# A target transverse speed of sound among crystals that contain yttrium

The question was which of 11 crystals that contain yttrium reaches a transverse speed of sound of 1.86 km/s within 0.06 km/s, and we answered it by calculating one candidate at a time with MACE-MPA-0 in MACE 0.3.16. The candidates and their known mean atomic mass are as follows.

```
candidate     structure  mean atomic mass (u)
YCo3Ir2          P6/mmm                 108.4
LiY3Se2S3         P-62m                  58.6
LuYSc2Ta4O16         C2                  55.6
Y4CdAgHg2          R-3m                 122.1
Y2Te2O            P-6m2                  89.8
Y2Se2S            P-6m2                  73.6
CaY2CrO6            R-3                  36.6
YVNi2Sn2            R3m                  82.4
Y4P2Se3           P-6m2                  72.7
YNbO4              P2_1                  41.0
Y2HfTiO7             Cm                  46.9
```

In earlier results for crystals that contain yttrium, the transverse speed of sound was mostly lower where the mean atomic mass was higher. The search uses this as a guide. We started with YNbO4, which gives 3.41 km/s. The value is above the target, and the next candidate therefore has a higher mean atomic mass. For YCo3Ir2, with 108.4 u, the result is 2.47 km/s. Since the result is too high, we chose Y4CdAgHg2, whose mean atomic mass is higher at 122.1 u, and obtained 1.83 km/s. That is close enough to the target, 1.86 km/s, and the search ends with this crystal after three runs.